We searched for the shear strain between [1-100] and [0001] at which BN (wurtzite) had a band gap of 6.17 eV, allowing a deviation of 0.01 eV. All runs used HSE03 in VASP. As a first step, done beforehand, the crystal structures had been relaxed with PBEsol. We restricted ourselves to 0, +1.5, +3 and +4.5 %, because no calculations could be carried out at any other setting.

We started at 0 % and got 6.27 eV. We had started at one end of the range, and the result there was already too high. Because no setting lay further out on that side, the search could only continue in the other direction. The next run used +1.5 % and returned 6.25 eV. The direction was right and the step too small. A run further on, at +3 %, gave 6.22 eV. From the last two points, a straight line gave about +5.5 % for the target. The nearest available setting was +4.5 %. It gave 6.17 eV. The value lay within the tolerance, and the search was complete after four runs.